Finding the wanted isotopically pure lattice thermal conductivity at 300 K among crystals that contain arsenic

The task is to find, among 17 crystals that contain arsenic, one whose isotopically pure lattice thermal conductivity at 300 K is 10.92 W/(m K), within 1.00 W/(m K). I calculate candidates one by one with PET-OMat-S in UPET.

The Debye temperature of each candidate is known from earlier calculations and appears in the table below.

| candidate | structure | elastic Debye temperature (K) |
|---|---|---|
| GaAs | wurtzite | 314.18 |
| AlIn5As3P3 | P3m1 | 277.79 |
| AlGa2AsP2 | Imm2 | 404.64 |
| Ga2In2Sb3As | Pmm2 | 215.99 |
| Al3As2P | I-4m2 | 422.88 |
| Al3AsPN | Imm2 | 526.61 |
| AlIn2SbAs2 | Cm | 244.88 |
| Al4CdAs4Se | R3m | 328.84 |
| InAs | zinc blende | 237.54 |
| GaAlAs2 | R3m | 348.12 |
| CaAs2O6 | P-31m | 538.78 |
| AlGa2AsP2 | I-4m2 | 402.91 |
| AlIn2AsP2 | I-4m2 | 312.38 |
| Al7As6P | R3m | 400.57 |
| Hg2GeSnAs4 | I-4 | 199.69 |
| Al2InAsP2 | I-4m2 | 377.12 |
| AlGa2SbAs2 | I-4m2 | 300.25 |

For crystals that contain arsenic, earlier results show the Debye temperature and the isotopically pure lattice thermal conductivity at 300 K mostly rising together. I use this to pick the next candidate.

The first candidate is Al7As6P, with an isotopically pure lattice thermal conductivity at 300 K of 47.65 W/(m K).

That is too high, so I take a crystal with a lower Debye temperature next: Hg2GeSnAs4, whose Debye temperature is 199.69 K. It gives 1.02 W/(m K).

Going by a straight line through the last two results, the target lies near a Debye temperature of 242.34 K. The closest remaining candidate is AlIn2SbAs2, at 244.88 K, which gives 10.62 W/(m K).

That is within the tolerance, so this is the crystal the search was for.